At which biaxial strain in the (001) plane the band gap of ZrSi4GeN8 (I-4) comes to 3.59 eV, within 0.02 eV, is settled here by calculations with mBJ in VASP 6.6.1. The crystal structures had been relaxed beforehand with r2SCAN. Only the settings -1.6, -0.8, 0, +0.8 and +1.6 % were available for the runs.

A first run is made at +0.8 % and gives 3.48 eV. One run does not reveal in which direction a higher value lies, so a second run is made at +1.6 %. The result is 3.33 eV.

According to a linear estimate from the last two runs, the target lies near +0.21 %. The closest available setting, 0 %, gives 3.58 eV. Reaching 3.58 eV at 0 %, the run meets the target of 3.59 eV. The search took three runs.